Using PBEsol in VASP 6.6.1, we searched for the strain along [1-100] under uniaxial stress at which the density of SiC (R3m) came to 3.12 g/cm³, within 0.01 g/cm³. Because runs were possible at 0, +1.5, +3 and +4.5 % only, the search was restricted to this set of settings.

I started at +1.5 %, which gave 3.18 g/cm³. At this point the value was too high. From physics, stretching a crystal usually lowers its density. Following this, +3 % was run next and gave 3.15 g/cm³. From a straight line through the two most recent runs, the target lay at about +4.5 %. The next run was made at +4.5 %, the nearest available setting, and gave 3.12 g/cm³. This was within the tolerance of the target, so the search ended.